At what biaxial strain in the plane normal to [001] is the volume per atom of Sn (I4_1/amd) equal to 28.16 Å³, within 0.03 Å³? We answer with PBE runs in the unnamed plane-wave code. The search is restricted to -4.86, -0.69, -0.45, 0 and +1.04 %, since no other settings can be run.

Run 1, at +1.04 %, gives 28.78 Å³. So far the result is too high, and stretching a crystal usually gives it more volume. This points to -0.45 %, which gives 28.23 Å³.

A straight line through the last two runs reaches the target at about -0.64 %. The nearest available setting is -0.69 %, which gives 28.16 Å³. This is within the tolerance, and the search stops here, after three runs.